## Finding the biaxial strain in the (100) plane that gives Ta4Co6CuRh (Cm) the required mean nearest-neighbour distance

We want the biaxial strain in the (100) plane at which Ta4Co6CuRh (Cm) has a mean nearest-neighbour distance of 2.467 Å, to within 0.002 Å. The runs below use PBEsol in the unnamed plane-wave code. Only the settings -2.4, -1.6, -0.8 and 0 % can be used here, so any value in between has to be judged from these runs.

At -1.6 %, the result is 2.444 Å.

At this point the result is too low. It is known that stretching a crystal usually moves its atoms apart. Following that, the next run uses 0 %, and the value there is 2.467 Å. This is acceptably close to the target of 2.467 Å, so the search is complete.